Goal: a longitudinal speed of sound of 3.941 km/s, within 0.060 km/s, among 9 crystals of space group P-6m2. One candidate per run, calculated with PBEsol in the unnamed code.

Earlier calculations give the mean nearest-neighbour distance of each candidate:

```
candidate  mean nearest-neighbour distance (Å)
TaRuWC                                   2.275
TiTaSi2                                  2.647
K2ZnCdP2                                 2.778
Ag2AuPd                                  2.810
TiAgPt2                                  2.704
La2HS2F                                  2.570
W3MoN4                                   2.170
LuGaIn2O6                                2.065
Al2CuAg                                  2.610
```

In earlier results on crystals of space group P-6m2, mean nearest-neighbour distances and longitudinal speeds of sound mostly move in opposite directions, a larger mean nearest-neighbour distance going with a lower longitudinal speed of sound. The search relies on this.

The first candidate is TiAgPt2, with a longitudinal speed of sound of 4.179 km/s. The result lies above the target, so the search moves to a larger mean nearest-neighbour distance. K2ZnCdP2, at 2.778 Å, gives 4.453 km/s. Against the rule of thumb, K2ZnCdP2 moved the result away from the target. Mean nearest-neighbour distance alone does not decide, and the search goes on. Since the value is too high, the next candidate is Ag2AuPd, whose mean nearest-neighbour distance is larger (2.810 Å). Result: 3.948 km/s. The crystal therefore meets the target 3.941 km/s, which completes the search.